The aim was to find the pressure at which the density of Ta (bcc) reached 17.05 g/cm³, within 0.03 g/cm³. This was done with spline MEAM calculations in LAMMPS. Runs were possible at 0, 2, 4, 6 and 8 GPa and at no intermediate or further settings.

The search began at 0 GPa, which gave 16.37 g/cm³. The value so far was too low. Since pressure raises the density, the next run used 4 GPa, which gave 16.71 g/cm³. Drawing a straight line through the last two results placed the target near 8.0 GPa. The closest setting available was 8 GPa, and it gave 17.03 g/cm³. The search was therefore finished, having reached 17.05 g/cm³ within the tolerance.

The runs were recorded as follows, listed in the order of execution.

```
pressure (GPa),density (g/cm³)
0,16.37
4,16.71
8,17.03
```